# Determination of the shear strain between [001] and [100] at which Sc2AlN3 (Immm) attains a target maximum zone-centre phonon frequency without LO shift

The aim was to find the shear strain between [001] and [100] for which the maximum zone-centre phonon frequency without LO shift of Sc2AlN3 (Immm) equals 678.21 cm⁻¹ to within 2.00 cm⁻¹. To this end, PET-OMAD-S calculations were run with UPET. Runs are available at 0, +2.25, +4.5 and +6.75 % only.

At 0 %, a value of 630.40 cm⁻¹ was obtained in the first run. A value below the target was obtained in the first run, which used a setting at one end of the range. The search is therefore continued on the one remaining side, with +2.25 %. The result is 638.55 cm⁻¹. The last step went in the right direction but not far enough. The next run was therefore made further on, at +4.5 %, and gave 655.10 cm⁻¹. The last two results, joined by a straight line, place the target at about +7.6 %. At +6.75 %, the nearest setting available, 678.39 cm⁻¹ was obtained. The tolerance is met, and the search is concluded with four runs in total.